This search covers 12 point defects in crystals that contain selenium. The target is a defect formation energy of 2.236 eV, within 0.100 eV. r2SCAN calculations in VASP 6.6.1 are run for one candidate at a time. The maximum shift of a host atom of each candidate is known from earlier calculations. The values are listed below.

| candidate | crystal structure | defect | max. shift of a host atom (Å) |
|---|---|---|---|
| Ge6Te5Se | Cm | Te vacancy (site 1 of 5), cell of 35 atoms | 0.7 |
| Zn4Te3Se | Amm2 | Te-on-Se antisite, cell of 32 atoms | 0.2 |
| BiSb3Te2Se4 | – | Sb vacancy (site 1 of 3), sheet, cell of 19 atoms | 0.5 |
| Al4TeSeS2 | – | S vacancy (site 2 of 2), sheet, cell of 31 atoms | 0.5 |
| ZnCd3Se4 | P-43m | Se vacancy, cell of 31 atoms | 0.7 |
| BiSbSe3 | – | Se vacancy (next to 3 Bi and 3 Sb), sheet, cell of 34 atoms | 0.5 |
| Al2Se3 | R3 | Se interstitial, cell of 31 atoms | 1.7 |
| Zn2Cd2SeS3 | Pm | S vacancy (site 3 of 3), cell of 31 atoms | 0.7 |
| Zn4Te2SeS | P-42m | Te-on-S antisite, cell of 32 atoms | 0.2 |
| Ge7Te6Se | R3 | Se-on-Te antisite (site 1 of 2), cell of 28 atoms | 0.1 |
| In2CdSe4 | P-42m | Cd vacancy, cell of 27 atoms | 0.7 |
| Cd2SeS | R3m | S-on-Se antisite (site 2 of 2), cell of 32 atoms | 0.1 |

Earlier results indicate a rule for point defects in crystals that contain selenium. Those with a larger maximum shift of a host atom mostly show a higher defect formation energy. The search relies on this rule.

We start with the S-on-Se antisite in Cd2SeS. The calculation gives -0.100 eV.

The value is below the target. The next candidate needs a larger maximum shift of a host atom. The Te vacancy in Ge6Te5Se has 0.7 Å and gives 2.484 eV.

The target is lower than this result. A candidate with a smaller maximum shift of a host atom is therefore chosen. The Sb vacancy in BiSb3Te2Se4, at 0.5 Å, gives 2.177 eV.

This crystal fulfils the target of 2.236 eV. The search is complete.